Problem: for NaRhO2 (R-3m), which biaxial strain in the (0001) plane brings the band gap to 1.213 eV within 0.020 eV? Each trial is a PBEsol calculation in GPAW. The available settings are limited to -3, -1.5, 0, +1.5 and +3 %.

Start at 0 %: the result is 1.160 eV. One run below the target fixes no direction, so a second is made at -1.5 %, giving 1.224 eV. This matches 1.213 eV within the tolerance, which ends the search.